Tuning the lattice parameter b of NiGe (Pnma) by varying the share of Ni replaced by Pd

Runs with PBEsol in the unnamed plane-wave code are to find the share of Ni replaced by Pd at which the lattice parameter b of NiGe (Pnma) is 3.5142 Å, within 0.0060 Å. Choice of setting is restricted to 0, 25, 50, 75 and 100 %.

The first setting, 75 %, gives 3.5335 Å. Too high, and the direction is not yet known, so a second run at 25 %: 3.4860 Å. By a linear estimate the target lies at about 55 %. Next run at 50 %, the nearest setting: 3.5161 Å. This lies within tolerance. No further runs are needed.